## Searching among crystals of four elements for a crystal with a chosen effective hole mass

Calculations at the PBE level in VASP 6.6.1 are used here to find, one by one, which of 15 crystals of four elements has an effective hole mass of 1.2 mₑ, within 0.1 mₑ. Earlier calculations already provide band gap for all candidates, summarised in this table.

| candidate | band gap (eV) |
|---|---|
| LuScTa2O8 (Imm2) | 3.2 |
| CsKTeCl6 (F-43m) | 2.7 |
| ZnAg2GeS4 (I-42m) | 0.5 |
| Si2GeSnO8 (Imm2) | 2.2 |
| MgBeCd2Te4 (Cm) | 1.3 |
| Al2GaIn3P6 (P1) | 1.3 |
| CdPbTeSe (Pmm2) | 0.5 |
| Mg14SiGeN12 (I222) | 1.5 |
| CaZn2HgS4 (P3m1) | 1.0 |
| Be3CdSe2S2 (P3m1) | 2.2 |
| ZrHf2SiSe8 (Cm) | 0.6 |
| Rb2LiBiCl6 (P4/mmm) | 1.5 |
| YSc2Al3N6 (C2/m) | 0.8 |
| Cd7HgSe2S6 (Cm) | 0.6 |
| BaZr2SnO6 (Amm2) | 3.2 |

For crystals of four elements, earlier results indicate that effective hole mass is mostly larger where band gap is larger. The search uses this to pick candidates.

Starting with YSc2Al3N6, the calculation gives 0.3 mₑ. Too low. Next is Mg14SiGeN12, whose band gap of 1.5 eV is larger, with a result of 1.2 mₑ. With this result the crystal that was looked for has been found.